### Which biaxial strain in the (010) plane gives Al6Ni5Pd (C2/m) the volume per atom I wanted

Here the goal is a volume per atom of 12.06 Å³ for Al6Ni5Pd (C2/m), to within 0.01 Å³, by adjusting the biaxial strain in the (010) plane. I did the calculations with PBEsol in VASP. Keep in mind that I can only compute at -1.5, -0.75, 0, +0.75 and +1.5 %.

I started at 0 % and got 12.16 Å³. The current value is too high. I went to -0.75 % because stretching a crystal usually gives it more volume, and that run returned 12.11 Å³. From a linear estimate on the last two runs, the target should be at about -1.50 %. I went with -1.5 %, the nearest option, and it gives 12.06 Å³. That is within the tolerance, so I stopped there.